What share of In replaced by B gives InP (zinc blende) a density of 4.753 g/cm³, within 0.020 g/cm³? PET-OMAD-S calculations in UPET 0.3.1 provide the answer. Calculations are available only at 0, 25, 50, 75 and 100 %.

The first run, at 25 %, gives 4.700 g/cm³. This is too low, and one run does not show which way to go, so a second run follows at 75 %. It gives 3.851 g/cm³. The value moved away from the target, so the search turns to 0 %. It gives 4.761 g/cm³. The search therefore ends, since the result is within the tolerance.